The question here is at which share of Ge replaced by Sn the lattice parameter c of SiGe3O8 (C2/m) reaches 4.377 Å, within 0.020 Å. We answer it with PBEsol calculations in VASP. The available settings are limited to 0, 33.3, 66.7 and 100 %.

The first run, at 33.3 %, gives 4.474 Å. Too high so far. To see which way the value moves, we make a second run at 100 %, which gives 4.680 Å. A straight line through the last two runs reaches the target at about 2 %. The nearest setting available is 0 %, which gives 4.374 Å. This is close enough to the target, and no further runs are needed.